## Finding the strain along [001] under uniaxial stress that gives CaMgSi (Pnma) a chosen volume per atom

The task here is to find the strain along [001] under uniaxial stress that brings the volume per atom of CaMgSi (Pnma) to 23.11 Å³, with a tolerance of 0.02 Å³. The answer comes from calculations with PBE using ABINIT. Calculations are available only at the following settings: 0, +0.8, +1.6 and +2.4 %.

At 0 %, the first calculation gives 22.92 Å³.

The value so far is too low. Since stretching a crystal usually gives it more volume, the next setting should lie on the side this indicates, so we try +1.6 %. It gives 23.12 Å³. The search therefore ends after two runs, since the result is within the tolerance.